We determine the share of Ba replaced by Sr at which the density of BaO2 (I4/mmm) reaches 5.40 g/cm³ within 0.05 g/cm³, using r2SCAN+D3(BJ) calculations in the unnamed code. Calculations are available only at the following settings: 0, 25, 50, 75 and 100 %.

An initial run at 50 % gives 5.27 g/cm³. The value falls short of the target, and the direction of change is not yet known. A run at 75 % gives 5.05 g/cm³. A straight line through the last two runs reaches the target at about 35 %. The nearest available setting, 25 %, gives 5.50 g/cm³. The search ends without a match. Adjacent settings 25 % and 50 % bracket the target of 5.40 g/cm³, yet both results fall outside the tolerance. The nearest result is 5.50 g/cm³, from 25 %, and a straight line between the two reaches the target near 36 %.